**A crystal with the target effective electron mass among crystals that contain manganese**

I want to find which of 8 crystals that contain manganese has an effective electron mass of 3.1 mₑ, within 0.1 mₑ. I calculate the effective electron mass one candidate at a time with r2SCAN in VASP 6.6.1. I used structures relaxed with PBEsol as input for these calculations.

For reference, here is the band gap of every candidate from earlier calculations.

<table>
<tr><th>candidate</th><th>structure</th><th>band gap (eV)</th></tr>
<tr><td>TiMnRhGe</td><td>F-43m</td><td>0.4</td></tr>
<tr><td>MnCdSeS</td><td>Cm</td><td>1.6</td></tr>
<tr><td>MnZnS2</td><td>P-3m1</td><td>0.6</td></tr>
<tr><td>KNaMnF4</td><td>I4mm</td><td>1.8</td></tr>
<tr><td>MnCN2</td><td>P-6m2</td><td>1.2</td></tr>
<tr><td>MnCdTe2</td><td>P3m1</td><td>1.0</td></tr>
<tr><td>Ca2TiMnO6</td><td>Fm-3m</td><td>1.7</td></tr>
<tr><td>KMnTlF4</td><td>I4mm</td><td>1.7</td></tr>
</table>

Earlier results for crystals that contain manganese show that those with a larger band gap mostly have a smaller effective electron mass. I use this to guide the choice.

I start with MnCdTe2, which gives 1.0 mₑ. To bring the value up I go to a smaller band gap: TiMnRhGe at 0.4 eV gives 3.1 mₑ. The result is close enough to 3.1 mₑ, which makes this the crystal I was after.